We seek, among 14 aluminium-doped crystals that contain tin, a crystal whose substitution energy equals -0.603 eV to within 0.050 eV, calculating the substitution energy of each candidate in turn with the unnamed code using PBE. The change in volume per atom of each candidate is known from earlier calculations and is listed in the following table.

```
candidate	crystal structure	defect	change in volume (%)
Mn2HgSn	Pmmm	Al-doped, cell of 32 atoms	-1.703
Si5Sn3	R3m	Al-doped, cell of 32 atoms	-1.261
Mg2SiSnO6	R3	Al-doped, cell of 40 atoms	1.288
SiGe2Sn	Pm	Al-doped, cell of 24 atoms	0.637
Si2GeSn	R3m	Al-doped, cell of 28 atoms	0.451
Si3Ge2SnN8	Pm	Al-doped, cell of 42 atoms	1.341
Ge3SnC4	Pm	Al-doped, cell of 32 atoms	0.124
Si3Ge4Sn2C	Imm2	Al-doped, cell of 30 atoms	0.464
Si4Ge5Sn	I-4m2	Al-doped, cell of 30 atoms	0.715
SiGe4Sn3	Cm	Al-doped, cell of 32 atoms	-1.597
Si7Ge6Sn	R3m	Al-doped, cell of 42 atoms	0.371
Sn4As3P	Pm-3m	Al-doped, cell of 32 atoms	-1.508
Cu3AuSn4	P2/m	Al-doped, cell of 32 atoms	-1.383
Si3SnO8	Immm	Al-doped, cell of 48 atoms	1.197
```

For aluminium-doped crystals that contain tin, earlier results show that the change in volume per atom and the substitution energy mostly rise together, with a larger change in volume per atom usually coinciding with a higher substitution energy, and the search made use of this. Beginning with Al-doped Si2GeSn, one obtains a substitution energy of 0.446 eV. The value lies above the target, which points to a candidate whose change in volume per atom is smaller. For Al-doped SiGe4Sn3, with -1.597 %, the result is 0.025 eV. Too high a result leads next to Al-doped Mn2HgSn, whose change in volume per atom of -1.703 % is smaller, and the calculation gives -0.584 eV. As this result meets the target within the tolerance, this crystal is the one being looked for, and the search was complete after three runs.